**Biaxial strain in the (001) plane as a control parameter for the volume per atom of TiAlNi2 (Heusler)**

For TiAlNi2 (Heusler), we look for the biaxial strain in the (001) plane that gives a volume per atom of 13.030 Å³, accepting a deviation of 0.010 Å³. The runs are done with VASP 6.6.1 at the LAK level. The runs can only be carried out at the following settings: -1.6, -0.8, 0, +0.8 and +1.6 %.

Run 1 is made at 0 %. Result: 12.951 Å³.

Known from physics: stretching a crystal usually gives it more volume. With the current value too low, the search moves to +1.6 % and obtains 13.104 Å³.

Drawing a straight line through the last two results, we expect the target near +0.83 %. The closest setting we can use is +0.8 %. It gives 13.024 Å³.

That meets the target of 13.030 Å³: at +0.8 % the result is 13.024 Å³. The search took three runs.